The aim is to find the thickness of a hydrogen-capped film with (101) faces at which the band gap of C (I4/mmm) reaches 2.25 eV, to within 0.03 eV. The band gap is calculated with LDA in VASP 6.6.1. Calculations are available only at the following settings: 4.3, 6.5, 8.6 and 10.8 Å.

The first setting tried is 6.5 Å, and the value there is 2.41 eV.

The value is too high. As a single run gives no direction, a second is made at 8.6 Å, giving 2.23 eV.

The result agrees with the target of 2.25 eV within the tolerance, so the search stops here.